The density of 13 crystals of space group P-6m2 is calculated one by one with PBE in VASP 6.6.1 until one comes within 0.20 g/cm³ of 4.96 g/cm³.

The mean atomic mass of each candidate is already known and is listed below.

| candidate | mean atomic mass (u) |
|---|---|
| Zr | 91 |
| ZrAl5N6 | 26 |
| TiB4 | 18 |
| AlIn3N2 | 67 |
| Bi2S3 | 103 |
| ZrCl5 | 45 |
| Zr5AlN6 | 47 |
| KHfAs | 98 |
| Hf2H5 | 52 |
| Cd2TeO3 | 67 |
| MgZrH4 | 20 |
| C3N4 | 13 |
| Mn2Al2Cu | 45 |

Earlier results for crystals of space group P-6m2 show that those with a higher mean atomic mass mostly have a higher density. This guides the choice of the next candidate.

1. The search starts with Bi2S3, which gives a density of 6.25 g/cm³.
2. This is above the target, and Zr is chosen next for its lower mean atomic mass of 91 u. It yields 6.47 g/cm³.
3. The result for Zr moved away from the target, against the rule of thumb, so the mean atomic mass is not all that counts. The search continues. With the value too high, a candidate with a lower mean atomic mass follows. AlIn3N2, whose mean atomic mass is 67 u, gives 5.01 g/cm³.

With this, the search has found the crystal it was looking for after three runs.